### Which of the crystals that contain gallium has the elastic constant C11 we need

The question was which of these 10 crystals that contain gallium reaches an elastic constant C11 of 262 GPa, give or take 7 GPa. I worked through them one by one with PBE+D3(BJ) in CP2K.

Here is the formation energy for each candidate, taken from earlier calculations:

```
candidate     structure  formation energy (eV/atom)
GaAs        zinc blende                     −0.3152
GaCu2BSe4           I-4                     −0.2664
GaInSbAs            R3m                     −0.0558
GaInSe2          P6_3mc                     −0.5082
GaIn2N3           I-4m2                     −0.1092
AlGaIn2Sb4          R3m                     −0.0694
Al2GaInO6            R3                     −2.3644
GaP         zinc blende                     −0.4513
GaInSb2             R3m                     −0.0654
GaN         zinc blende                     −0.5870
```

Earlier results for crystals that contain gallium show that those with a higher formation energy mostly have a lower elastic constant C11, so I used that to guide my choice.

I began with AlGaIn2Sb4 and found an elastic constant C11 of 80 GPa. That was too low. I tried GaInSe2 next, with a formation energy of −0.5082 eV/atom, which is lower, and found 76 GPa. GaInSe2 went the wrong way, contrary to what I expected from its formation energy. So formation energy is only part of the picture, and I continued. As the last result was too low, the search moved to a lower formation energy and took Al2GaInO6 (−2.3644 eV/atom), giving 383 GPa. The result exceeded the target, and a candidate with a higher formation energy was chosen, GaN at −0.5870 eV/atom. This gave 258 GPa. That makes this the crystal I was after, matching 262 GPa closely enough.